Among 13 crystals that contain zirconium, one was sought with a Young's modulus of 226.09 GPa, within 10.00 GPa. The PET-OMat-S calculations, run in UPET, took one candidate at a time.

Below are the candidates together with their formation energy, as found in earlier calculations.

| candidate | structure | formation energy (eV/atom) |
|---|---|---|
| ZrHf4CN4 | R3m | -1.6655 |
| ZrHfSi2 | Pmc2_1 | -0.8770 |
| ZrTi2WN4 | P2/m | -1.3121 |
| ZrNb3C2 | Cm | -0.5178 |
| Zr2VC | P6_3/mmc | -0.2229 |
| ZrNbSiB | R3m | -0.4970 |
| ZrPdTe2S2 | P2/m | -0.6045 |
| Zr2HfTiSi4Ge4 | C2 | -0.4843 |
| ZrHfV2H8 | R-3m | -0.3416 |
| ZrTa2N3 | P-3m1 | -1.2226 |
| Zr3VC4 | Pm-3m | -0.6735 |
| ZrFe2Ge2 | I4/mmm | -0.3390 |
| Zr4HfN5 | R-3m | -1.8183 |

This rule held for crystals that contain zirconium in earlier results: those with a higher formation energy mostly had a lower Young's modulus. It shaped the order of the search.

The first candidate was ZrHf4CN4, with a Young's modulus of 362.06 GPa. Since the value was above the target, ZrHfSi2 was tried next, with a higher formation energy of -0.8770 eV/atom. The result was 220.63 GPa. This crystal met the target, and the search ended there.